The question here is at which biaxial strain in the (001) plane the strain normal to the plane of CdAu10Sn (C2) reaches -1.02 %, to within 0.20 %. We answer it with SevenNet-l3i5 calculations in SevenNet 0.13.0. The calculations can only be run at the following settings: -1.5, -0.75, +0.75 and +1.5 %.

To start, we try +1.5 %, which gives -2.23 %. The result so far is too low. Since a crystal that is stretched in a plane usually gets thinner across it, the next setting should lie on the side that corrects this, so we ran +0.75 %, which gave -1.14 %. This result meets the target within the tolerance, so we stopped the search at this point.